Calculations with PBEsol in the unnamed code were used to determine the strain along [0001] under uniaxial stress at which the uniaxial stress of CaCuP (P6_3/mmc) reaches 1.273 GPa, within 0.300 GPa. No settings other than -3, -1.5, +1.5 and +3 % were considered in the calculations.

A first run is made at -1.5 %. It gives -1.365 GPa. The next run used +3 %, which gave 2.431 GPa. This setting was chosen on the side indicated by physics, since more stretching needs more tensile stress and the preceding value was too low. By a linear estimate from the last two runs, the target lies at about +1.6 %. The run is made at the nearest available setting, +1.5 %, and gives 1.265 GPa. The deviation from the target is within the tolerance. The search was therefore closed.